The biaxial strain in the (001) plane giving ScAl4InN6 (Cm) a mean nearest-neighbour distance of 1.945 Å (within 0.003 Å) is sought. Each run uses PBE in VASP. Runs are available only at -3, -1.5, 0, +1.5 and +3 %.

Run 1, at −1.5 %: 1.928 Å.

Value so far is too low. Since stretching a crystal usually moves its atoms apart, the next setting is 0 %, which gives 1.943 Å.

The result is close enough to 1.945 Å. Search ends.